### Locating the pressure at which GaInAsN (R3m) attains a prescribed mean nearest-neighbour distance

Calculations with PBE in VASP 6.6.1 are used to determine the pressure at which GaInAsN (R3m) attains a mean nearest-neighbour distance of 2.109 Å, to within 0.002 Å. The search is confined to the settings 0, 2, 4 and 8 GPa, since these are the only ones at which a run can be made.

At 4 GPa, the starting point, the result is 2.132 Å.
It is known that pressure usually brings the atoms closer together. With the current value too high, this fixes the side on which the search must continue, and the run with 8 GPa returned 2.110 Å.
The result falls within the tolerance of the target, and the search is complete after two runs.